The density of states near the Fermi level of crystals of space group P4/nmm: locating a crystal with a wanted value

Here it is shown how one of 12 crystals of space group P4/nmm can be found with a density of states near the Fermi level within 0.02 states/eV per atom of 0.25 states/eV per atom. Each calculation is made with PBEsol in ABINIT and covers a single candidate. From earlier calculations, the mean nearest-neighbour distance is already available for every candidate. These values are shown below.

<table>
<tr><th>candidate</th><th>mean nearest-neighbour distance (Å)</th></tr>
<tr><td>TiAl</td><td>2.81</td></tr>
<tr><td>TaVN</td><td>2.10</td></tr>
<tr><td>TaMoN</td><td>2.17</td></tr>
<tr><td>HfAg</td><td>2.85</td></tr>
<tr><td>LaAl2Ag</td><td>2.99</td></tr>
<tr><td>LaNiBN</td><td>1.88</td></tr>
<tr><td>SiSnS</td><td>2.63</td></tr>
<tr><td>LaAgPb2</td><td>3.13</td></tr>
<tr><td>TaNbN</td><td>2.20</td></tr>
<tr><td>NaFeAs</td><td>2.52</td></tr>
<tr><td>CaNiBN</td><td>1.83</td></tr>
<tr><td>AlNiBN</td><td>1.68</td></tr>
</table>

For crystals of space group P4/nmm, the mean nearest-neighbour distance and the density of states near the Fermi level have mostly risen together in earlier results: a larger mean nearest-neighbour distance went with a higher density of states near the Fermi level. The next candidate is chosen on this basis.

The search is started with LaAl2Ag. Its density of states near the Fermi level comes out as 0.44 states/eV per atom. The result lies above the target. For this reason SiSnS is taken next, as its mean nearest-neighbour distance is smaller (2.63 Å). A value of 0.26 states/eV per atom is obtained. This result lies within the tolerance, and the search among the crystals is stopped here after two runs.